Which of 14 cadmium-doped crystals has a change in volume per atom of 2.172 %, within 0.090 %? Change in volume per atom is calculated one candidate at a time with PBEsol in the unnamed plane-wave code. The distance to the site's neighbours of each candidate is known from earlier calculations.

```
candidate  crystal structure                                                                defect  mean distance to neighbours (Å)
TiZnO3                   R3c                                            Cd-doped, cell of 40 atoms                            2.282
Al                       hcp                                            Cd-doped, cell of 48 atoms                            2.898
ScInPdPt               F-43m                                            Cd-doped, cell of 32 atoms                            2.824
LiHg3               P6_3/mmc  Cd-doped, +1.2% biaxial strain in the (0001) plane, cell of 24 atoms                            3.113
Mg2ZnSe2S             Cmc2_1                                            Cd-doped, cell of 48 atoms                            2.557
Sc2S3                   Fddd                                            Cd-doped, cell of 40 atoms                            2.670
TiV3Al2C2               P3m1                                            Cd-doped, cell of 32 atoms                            2.853
AlAsN2O                   Cc                                            Cd-doped, cell of 30 atoms                            2.140
NaIn2TlC2              P-6m2                                            Cd-doped, cell of 24 atoms                            3.568
ZnGeP2                 I-42d                                            Cd-doped, cell of 40 atoms                            2.492
In2Pt           antifluorite                                            Cd-doped, cell of 24 atoms                            2.791
Al3Ni                   Cmmm                                            Cd-doped, cell of 32 atoms                            2.768
ThAl2Au2              P4/nmm                                            Cd-doped, cell of 30 atoms                            2.645
ZnO                rock salt                                            Cd-doped, cell of 32 atoms                            2.253
```

In earlier results for cadmium-doped crystals, the change in volume per atom is mostly smaller when the distance to the site's neighbours is larger. This is used to pick candidates.

The first candidate, Cd-doped TiZnO3, gives 1.471 %. The result is too low, so Cd-doped AlAsN2O follows, its distance to the site's neighbours smaller at 2.140 Å. Result 3.017 %. Linear estimate from the last two results: distance to the site's neighbours about 2.218 Å. Closest remaining is Cd-doped ZnO, at 2.253 Å, giving 2.208 %. That meets the target. The search ends with this crystal after three runs.